## Locating the biaxial strain in the (010) plane at which ZrTi3O8 (Cm) attains a required volume per atom

We sought the biaxial strain in the (010) plane at which the volume per atom of ZrTi3O8 (Cm) reaches 12.283 Å³, within 0.040 Å³, using PBEsol calculations in VASP. Runs are available at -3, -1.5, 0, +1.5 and +3 % and at no other settings.

We began at 0 %, which yields 12.074 Å³.

Given that stretching a crystal usually gives it more volume, and that the value found so far is too low, the search continues at +3 %. The result there is 12.506 Å³.

The last two values, joined by a straight line, point to about +1.5 %. Since +1.5 % is the closest available setting, it was used next and gives 12.287 Å³.

This meets the target within the tolerance, and the search is therefore complete.